The biaxial strain in the (0001) plane giving MoTeS (P3m1) a mean nearest-neighbour distance of 2.595 Å (within 0.001 Å) is sought. Each run uses rVV10 in Quantum ESPRESSO. Runs are available only at -2, -1, 0, +1 and +2 %.

Initial setting 0 %, result 2.588 Å. Value so far is too low. Since stretching a crystal usually moves its atoms apart, the next setting is +1 %, which gives 2.595 Å. This is within the tolerance around the target of 2.595 Å, so the search ends here after two runs.